For GaIn3O6 (R3), the goal is a mean nearest-neighbour distance of 1.9062 Å within 0.0090 Å, and the share of In replaced by Al that gives it is sought through PBEsol calculations in Quantum ESPRESSO. Only the settings 0, 33.3, 66.7 and 100 % were available for the runs.

With the setting at 100 %, the first result is 1.8710 Å.

Starting at the edge of the range produced a result that was too low. The search therefore continues on the one remaining side with 66.7 %, for which the calculation gives 1.9091 Å.

That result lies close enough to 1.9062 Å, so no further run is needed.